Which of these 11 crystals of space group R-3m reaches a mean nearest-neighbour distance of 2.05 Å, within 0.03 Å? We find out by running LDA in CP2K 2026.2 on one candidate after another.

The mean atomic mass is already known for every candidate, as listed below.

| candidate | mean atomic mass (u) |
|---|---|
| Mo4Se3 | 88.67 |
| Ga3AlN4 | 36.52 |
| Mg7Te6Se | 72.48 |
| NiHgO2 | 72.82 |
| Mo4S3 | 68.57 |
| Mo4Te3 | 109.51 |
| Ni3Sn2S2 | 68.23 |
| HgCdTe2 | 142.05 |
| V3BiSb | 96.71 |
| RbKPb2O3 | 83.85 |
| Co3NiSi8 | 38.35 |

The choice is guided by earlier results for crystals of space group R-3m, in which those with a higher mean atomic mass mostly have a larger mean nearest-neighbour distance. We begin with HgCdTe2, which gives 2.98 Å. Too high, so we move to a lower mean atomic mass and try Co3NiSi8 (38.35 u), which gives 2.27 Å. Since the result is above the target, we pick Ga3AlN4, with a lower mean atomic mass of 36.52 u. Result: 2.07 Å. This crystal meets the target, and we stop after three runs.